For GaIn3Te2Se2 (F222), the pressure giving a lattice parameter b of 10.9249 Å within 0.0400 Å is located with PET-OMat-S calculations in UPET. Runs exist for 0, 1.5, 3 and 4.5 GPa and for no other setting.

The first run, at 1.5 GPa, gives 11.3467 Å. 4.5 GPa is chosen next because the value is too high and pressure usually shortens the lattice parameters. It gives 10.9111 Å. The result matches the target of 10.9249 Å within tolerance, and no further runs are needed.